This search looks for the pressure that gives ZrTaGe2 (Pmm2) a mean nearest-neighbour distance of 2.7518 Å, within 0.0020 Å. Each run is a calculation with PBEsol in Quantum ESPRESSO 7.5. Runs were possible at a fixed set of values, namely 0, 2.5, 5 and 10 GPa.

We start at 0 GPa. The result is 2.7730 Å. The result is too high. Basic physics says that pressure usually brings the atoms closer together. This makes 2.5 GPa the sensible next setting. It returns 2.7616 Å.

Following a straight line through the last two points leads to about 4.6 GPa. The nearest setting on offer is 5 GPa, and it yields 2.7510 Å. The value falls within the tolerance. With three runs, the search is complete.